## Finding the biaxial strain in the (001) plane that gives Mg2ZnCl6 (C2/m) the right minimum direct gap

At what biaxial strain in the (001) plane does Mg2ZnCl6 (C2/m) arrive at a minimum direct gap of 5.637 eV, give or take 0.020 eV? The search below answers this with r2SCAN+D3(BJ) calculations in VASP. The crystal structures used here had previously been brought to equilibrium with PBE+D3(BJ). Runs are available at -2, -1, 0, +1 and +2 % and at no other settings.

Starting at 0 %, the calculation returns 5.510 eV. That is too low, but a single run does not reveal which way to go, so a second run follows at +2 %. It gives 5.238 eV. A straight line through the last two runs reaches the target at about −0.9 %. The nearest available setting is −1 %, which gives 5.638 eV. The result sits close enough to the target to count as a hit, and the search finishes after three runs.

For reference, all of these runs are collected here in the sequence in which they were made.

```
strain (%)  minimum direct gap (eV)
0                             5.510
2                             5.238
−1                            5.638
```